A surface energy of 0.281 J/m², to within 0.050 J/m², is sought among 11 films that contain tin. One candidate at a time is calculated with PBE in VASP.

The mean nearest-neighbour distance of each candidate is known from earlier calculations and is listed in the following table.

```
candidate        crystal structure    film  mean nearest-neighbour distance (Å)
MgSnO2(100)                 P4/nmm   9.3 Å                                 2.06
Si5SnC2(010)                    Cm   5.4 Å                                 2.02
Mg2Sn(111)            antifluorite   3.9 Å                                 2.89
ZnSnSb2(110)                 I-42d   9.0 Å                                 2.71
AgSnTeSe(11-20)                R3m   6.3 Å                                 2.76
TiSnO4(110)                 I4_1md   4.7 Å                                 1.89
SnO2(0001)                  P3_221   6.4 Å                                 2.00
Sn2SbCl(11-20)                R-3m   9.0 Å                                 2.87
InPdSn(11-20)                 P3m1   6.8 Å                                 2.69
HfSn3O8(010)                  Cmmm   3.4 Å                                 2.05
SiSnC2(110)                  I-42d  10.1 Å                                 1.94
```

The choice is guided by earlier results for films that contain tin, in which the surface energy is mostly lower where the mean nearest-neighbour distance is larger.

The first candidate is TiSnO4(110), and its surface energy comes out as 0.761 J/m².

Since the result is too high, a larger mean nearest-neighbour distance is required. The candidate MgSnO2(100) (2.06 Å) gives 0.620 J/m².

Too high a value calls for a larger mean nearest-neighbour distance, and ZnSnSb2(110), with 2.71 Å, is calculated next, yielding 0.439 J/m².

As the value lies above the target, Sn2SbCl(11-20) is selected, having a larger mean nearest-neighbour distance of 2.87 Å. It gives 0.270 J/m².

This is the crystal that was sought, and the search ends after four runs.